A value of the biaxial strain in the (100) plane is looked for at which the density of BaSrTi2O6 (Pm) lies within 0.007 g/cm³ of 5.616 g/cm³. The calculations are done in UPET with PET-OMAD-S. Calculations can be run only at the following settings: -1.6, -0.8, 0, +0.8 and +1.6 %.

A value of 5.642 g/cm³ is found in the first run, which is made at 0 %. So far the result is too high. It is known that stretching a crystal usually lowers its density. Accordingly, +1.6 % is tried next, and 5.560 g/cm³ is obtained. A linear estimate from the last two runs puts the target at about +0.51 %. Since the nearest setting that can be used is +0.8 %, the next run is made there. It gives 5.612 g/cm³. The required accuracy has been reached, and the search is finished with three runs.

All runs described above are listed in the table below, in the order in which they were made.

```
strain (%)  density (g/cm³)
0                     5.642
1.6                   5.560
0.8                   5.612
```